Finding the pressure that gives Si7Ge (Pmm2) the wanted lattice parameter c

At what pressure does Si7Ge (Pmm2) reach a lattice parameter c of 5.414 Å, within 0.004 Å? To find out, I run calculations with PET-OMat-S in UPET. For reference, the settings that can be run are 0, 1, 2, 3 and 4 GPa. Values in between cannot be computed directly.

First run: at 0 GPa, the value is 5.493 Å. The value so far is too high. Since pressure usually shortens the lattice parameters, the next run moves to 1 GPa, which gives 5.471 Å.

A linear estimate from the last two points puts the target near 3.6 GPa. I run at 4 GPa, the closest setting, and get 5.413 Å. The result is within the tolerance, so no further runs are needed. The search took three runs in total.